This section looks for the share of Te replaced by Se at which the lattice parameter a of Mg5HgTe5S (Cm) is 15.933 Å, within 0.050 Å. All runs use PBEsol in VASP 6.6.1. The accessible settings are limited to 0, 40, 60, 80 and 100 %, and no intermediate values can be run.

At 0 %, the first run gives 16.471 Å.

With the first run at the end of the available range and its result too high, all remaining candidates lie on one side. 60 % is tried next and gives 15.830 Å.

The results at 0 % and 60 % lie on either side of the target. A run at 40 %, between them, gives 16.085 Å.

No setting meets the tolerance. The target of 15.933 Å lies between the results for 40 % and 60 %, which are neighbouring settings, but neither result is close enough. The closest is 60 %, with 15.830 Å. A straight line between the two results reaches the target at about 52 %.